## Finding the pressure at which Mg2Si (antifluorite) reaches a target bulk modulus

For Mg2Si (antifluorite), where does the bulk modulus hit 63 GPa, to within 1 GPa, as we vary the pressure? We find out with PBEsol in Quantum ESPRESSO 7.5. Now, runs can be done at 0, 1.5, 3 and 4.5 GPa, but not at any other setting.

Our opening run at 3 GPa yields 68 GPa. That is too high, and from a single run we can't tell which way to move, so the second run goes at 4.5 GPa. It gives 74 GPa. Drawing a straight line through the last two points puts the target near 1.8 GPa, so we go to 1.5 GPa, the closest available setting, and get 62 GPa. So 1.5 GPa is the setting we were after, with 62 GPa against a target of 63 GPa. That took three runs.